# The change in volume per atom of iron-doped crystals: a search for a target value

Out of 9 iron-doped crystals, we look for a crystal whose change in volume per atom comes to −1.00 %, allowing 0.07 %. Its change in volume per atom is computed candidate by candidate with SevenNet-0 in SevenNet 0.13.0. The distance to the site's neighbours of every candidate is already known from earlier calculations, as the following table shows.

```
candidate  crystal structure                                                                defect  mean distance to neighbours (Å)
NbCuWMo                F-43m                                            Fe-doped, cell of 32 atoms                           2.6975
Co13Pt3                P-6m2                                            Fe-doped, cell of 48 atoms                           2.5304
Co3NiSi8              I4/mmm                                            Fe-doped, cell of 48 atoms                           2.3512
Al6CuAg               P4/mmm                                            Fe-doped, cell of 32 atoms                           2.7194
ZrHfSi2O8              I-4m2                                            Fe-doped, cell of 36 atoms                           1.8026
BaSnO3      cubic perovskite                                            Fe-doped, cell of 40 atoms                           2.0821
CoNi3Si4                  Pm     Fe-doped, +2% biaxial strain in the (100) plane, cell of 32 atoms                           2.4814
LaCrO3                  R-3c                                            Fe-doped, cell of 30 atoms                           2.0214
AlBN2                   P3m1  Fe-doped, −1.6% biaxial strain in the (0001) plane, cell of 36 atoms                           1.8512
```

In earlier results for iron-doped crystals, a larger distance to the site's neighbours has mostly been accompanied by a smaller change in volume per atom. We use this trend to decide which of the candidates to examine.

Taking Fe-doped ZrHfSi2O8 first, we obtain 1.86 %. Since the value lies above the target, we turn to a crystal with a larger distance to the site's neighbours, namely Fe-doped Al6CuAg with 2.7194 Å, and obtain −1.29 %. From the last two points, a straight line reaches the target at a distance to the site's neighbours of about 2.6350 Å. We therefore calculate Fe-doped NbCuWMo, whose distance to the site's neighbours of 2.6975 Å is closest, and obtain 0.04 %. At this point the search comes to an end without finding the crystal it was after. Both the guiding rule and the earlier results indicate a distance to the site's neighbours between 2.6975 Å and 2.7194 Å, but among the candidates not yet tried there is none whose distance to the site's neighbours lies between these bounds. The closest of the computed values was that of Fe-doped Al6CuAg, namely −1.29 %.